Calculations with r2SCAN in VASP 6.6.1 are carried out on 13 crystals that contain hafnium, one at a time, to find one with a formation energy of -1.536 eV/atom, within 0.100 eV/atom.

For all candidates, the mean nearest-neighbour distance has already been calculated. The values are collected below.

| candidate | mean nearest-neighbour distance (Å) |
|---|---|
| Hf3TiSe8 (P1) | 2.604 |
| Hf2TiVO8 (Pmm2) | 1.963 |
| Hf4ZnCdO10 (Amm2) | 2.020 |
| HfTiV2Mo8 (Pmm2) | 2.734 |
| Hf2SeS (Imm2) | 2.643 |
| ZrHfW2Mo2 (Imm2) | 2.833 |
| HfSiSe4 (I4_1/amd) | 2.347 |
| Hf3GeO8 (Pmmm) | 2.007 |
| HfNbCN (P-6m2) | 2.160 |
| Zr3HfC2N2 (Cmmm) | 2.302 |
| Hf2Ti3CN4 (R-3m) | 2.180 |
| HfTeS (R3m) | 2.671 |
| ZrHf3AsC3 (Pmmm) | 2.353 |

For crystals that contain hafnium, previous results indicate that the formation energy is mostly higher where the mean nearest-neighbour distance is larger. The next candidate is chosen on this basis.

Starting with ZrHfW2Mo2, the result obtained is -0.156 eV/atom. The value lies above the target. The search therefore moves to ZrHf3AsC3, whose mean nearest-neighbour distance of 2.353 Å is smaller, and obtains -0.948 eV/atom. The straight line through the two latest results reaches the target at a mean nearest-neighbour distance near 1.997 Å. Hf3GeO8, whose mean nearest-neighbour distance of 2.007 Å is the closest among those left, gives -3.314 eV/atom. On a linear estimate from the last two results, the target corresponds to a mean nearest-neighbour distance of about 2.267 Å. The candidate nearest to this is Zr3HfC2N2, at 2.302 Å, and the calculation gives -1.597 eV/atom. With this result the search is complete after four runs. The crystal matches -1.536 eV/atom within the tolerance.